### Tuning the mean nearest-neighbour distance of SrPd2Sb2 (I4/mmm) by biaxial strain in the (001) plane

This entry determines the biaxial strain in the (001) plane at which the mean nearest-neighbour distance of SrPd2Sb2 (I4/mmm) reaches 2.8429 Å, within 0.0006 Å, using PET-MAD-S 1.6 calculations in UPET 0.3.1. Of all possible settings, only -0.75, 0, +0.75 and +1.5 % are covered by calculations.

The first run, at 0 %, gives 2.8505 Å. It is known that stretching a crystal usually moves its atoms apart. With the current value too high, the next run uses −0.75 % and yields 2.8427 Å. The search is complete after two runs, since the result lies within the tolerance. Interpolation between the runs places an exact 2.8429 Å at roughly −0.731 %.